Searching point defects in crystals that contain nitrogen for a given substitution energy

Here the aim is to find, among 10 point defects in crystals that contain nitrogen, one with a substitution energy of 3.0 eV, within 0.2 eV. The calculations use LDA in the unnamed code and cover one candidate at a time.

For each candidate, the change in volume per atom is already known from earlier calculations. The following table gives these values.

| candidate | crystal structure | defect | change in volume (%) |
|---|---|---|---|
| Hf3Ti3N4O6 | Amm2 | P-doped, cell of 48 atoms | 1.29 |
| Y2ScAlN4 | R-3m | O-doped, cell of 32 atoms | −0.31 |
| ZrHf2Ti2N5 | R3m | Ta-doped, cell of 40 atoms | −0.66 |
| TaCr3CN3 | P3m1 | B-doped, cell of 32 atoms | 0.59 |
| Sc3In2N5 | R-3m | Cd-doped, cell of 30 atoms | 0.31 |
| Ta2W2CN3 | Cmm2 | Nb-doped, cell of 32 atoms | 0.38 |
| Ta2NbN3 | R32 | V-doped, cell of 24 atoms | −1.57 |
| Hf3TaNb2N6 | P3m1 | Ti-doped, cell of 48 atoms | −0.74 |
| Ga2InN3 | P3m1 | Pb-doped, cell of 36 atoms | 1.03 |
| YSc2In2N5 | Imm2 | C-doped, cell of 30 atoms | 0.67 |

The choice is guided by earlier results. For point defects in crystals that contain nitrogen, those with a larger change in volume per atom mostly show a higher substitution energy. The search begins with Ta-doped ZrHf2Ti2N5, which gives 1.6 eV. Since this is too low, Cd-doped Sc3In2N5 is chosen next. Its change in volume per atom, 0.31 %, is larger. It gives 1.6 eV. The result is too low. The next candidate is Pb-doped Ga2InN3, with a larger change in volume per atom of 1.03 %. It gives 2.2 eV. This lies below the target. A crystal with a larger change in volume per atom is tried next: P-doped Hf3Ti3N4O6, at 1.29 %. The result is 6.6 eV. No crystal met the target. The search rule and the computed values together suggest a change in volume per atom of 1.03 % to 1.29 %. Every untried candidate lies outside this range. In total, four runs were made. The closest result was 2.2 eV, obtained for Pb-doped Ga2InN3.